The question addressed is which of 9 crystals that contain silicon has a bulk modulus of 146 GPa, within 3 GPa. The bulk modulus is calculated one candidate at a time with PET-OMat-S in UPET.

For each candidate, the formation energy has been determined in earlier calculations. These values are collected in the table below.

\begin{tabular}{lrr}
\hline
candidate & structure & formation energy (eV/atom) \\
\hline
TiNbSi2 & Pmmm & -0.437 \\
Mg2SiGeN4 & Pc & -0.928 \\
Si4GePbN8 & I-4 & -0.479 \\
NiCuSi & half-Heusler & -0.094 \\
TaAl5Si2C4 & P-3m1 & 0.036 \\
NiPd2IrSi2 & P3m1 & -0.496 \\
Ni3IrSi4 & R3 & -0.446 \\
Mo2SiGe3 & Pm & -0.164 \\
Si2Ge3Pb & P3m1 & 0.189 \\
\hline
\end{tabular}

Earlier results for crystals that contain silicon show that those with a higher formation energy mostly have a lower bulk modulus. This trend is used to guide the choice of candidates. A first calculation was made for Si2Ge3Pb, giving 52 GPa. To bring the result up, a candidate with a lower formation energy is needed. The next calculation is for NiPd2IrSi2, with a formation energy of -0.496 eV/atom, and gives 150 GPa. A linear estimate from the last two results places the target near a formation energy of -0.468 eV/atom. The closest remaining candidate is Si4GePbN8, at -0.479 eV/atom, for which 203 GPa was obtained. Contrary to the rule of thumb, Si4GePbN8 gave a value further from the target, which shows that the formation energy does not decide the matter alone. The search was then continued. Since the result was too high, NiCuSi was chosen next for its higher formation energy of -0.094 eV/atom. A value of 147 GPa was obtained. This is the crystal that was looked for, and no further candidates are examined. In total, four runs were required.